Effective electron mass across crystals of three elements: a targeted search

Among 11 crystals of three elements, one is sought whose effective electron mass lies within 0.03 mₑ of 0.24 mₑ. Each candidate is calculated in turn with r2SCAN+D3(BJ) in VASP 6.6.1.

The table below lists the minimum direct gap of each candidate, taken from earlier calculations.

| candidate | minimum direct gap (eV) |
|---|---|
| AlB3P4 (Imm2) | 1.2 |
| SbSCl (Pnma) | 2.1 |
| LiAgCl2 (R-3m) | 3.6 |
| NaLiC2 (Imm2) | 3.8 |
| MoH3F3 (R3m) | 3.5 |
| Hf2Se3S (P-3m1) | 1.0 |
| In4Se3S3 (P2/m) | 0.7 |
| AlAuF4 (Cmmm) | 1.2 |
| Bi2TeSe2 (R-3m) | 1.0 |
| P2Te2S (R-3m) | 0.8 |
| Hg2SO4 (P2/c) | 3.1 |

Earlier work on crystals of three elements shows that a larger minimum direct gap is mostly found together with a larger effective electron mass, and this is used to direct the search. First to be calculated is Hg2SO4, with 0.38 mₑ. The result exceeds the target. The next candidate therefore has a smaller minimum direct gap: AlB3P4 (1.2 eV), which gives 0.25 mₑ. The crystal sought has thus been found, and the search is complete.